# Search among crystals of space group Cmc2_1 for a set minimum direct gap

This memo tracks a search over 11 crystals of space group Cmc2_1. Target minimum direct gap: 10.97 eV, within 0.20 eV. Runs use HSE06@PBE in GPAW 26.7.0, one crystal at a time. All geometries come from a prior relaxation with r2SCAN. The search starts from the known mean atomic mass of each crystal, listed here.

```
candidate  mean atomic mass (u)
B2O3                       13.9
Li2GeO3                    22.4
Ga2InAs3                   79.8
Al4CO4                     20.4
Zn2CdO3                    48.5
Cs2Te3                    129.7
Ge3N2O3                    36.7
MgZnCdO3                   41.7
ZnPbF4                     58.1
Cs2Se3                    100.5
Cd3SeS2                    80.1
```

In earlier results for crystals of space group Cmc2_1, mean atomic mass and minimum direct gap mostly move in opposite directions. A higher mean atomic mass points to a smaller minimum direct gap. The next candidate is picked on that basis. First candidate: ZnPbF4. Its minimum direct gap is 6.38 eV. Too low. Next is a crystal with a lower mean atomic mass: B2O3, at 13.9 u. It gives 10.84 eV. This crystal fits the target 10.97 eV. The search ends here, after two runs.